**Crystals that contain indium screened by formation energy**

The target was a formation energy of -0.23 eV/atom, within 0.02 eV/atom, among 10 crystals that contain indium. Each candidate was calculated separately with HSE06 in VASP 6.6.1.

Earlier calculations had already given the mean nearest-neighbour distance of every candidate. These values were as follows.

| candidate | structure | mean nearest-neighbour distance (Å) |
|---|---|---|
| GaIn6Sb7 | R3 | 2.772 |
| Al5InAs6 | P3m1 | 2.473 |
| GaInS3 | Cc | 2.287 |
| Ga3InAs4 | Pm-3m | 2.716 |
| In2Ag2Te3Se | C2 | 2.709 |
| Ga4InSb4P | I-4 | 2.545 |
| MgGaInTe4 | I-4 | 2.690 |
| InSb | zinc blende | 2.833 |
| ScInAg2S4 | P2/m | 2.417 |
| In2CuBiSe2 | I-4m2 | 2.612 |

Since earlier results for crystals that contain indium had mostly paired a larger mean nearest-neighbour distance with a higher formation energy, this relation was used to pick the next candidate.

1. The first candidate was In2Ag2Te3Se, with a formation energy of -0.45 eV/atom.
2. A result that low called for a larger mean nearest-neighbour distance. The next candidate, InSb, with a mean nearest-neighbour distance of 2.833 Å, gave -0.23 eV/atom.

This crystal met the tolerance, and the search stopped after two runs.